# TaPtS4 (P2/m): the pressure at which a target density is reached

For TaPtS4 (P2/m), the pressure is to be found at which the density comes to 7.202 g/cm³, with a tolerance of 0.020 g/cm³. The runs are done with r2SCAN+D3(BJ) in VASP. Only the settings 0, 0.5, 1 and 2 GPa can be used for the runs.

The search is started at 0 GPa, where 7.025 g/cm³ results.

Because pressure raises the density, a value that is too low indicates on which side the next setting should lie. The setting 1 GPa was taken and yielded 7.213 g/cm³. With this, the target of 7.202 g/cm³ is met within the tolerance, and the search is ended.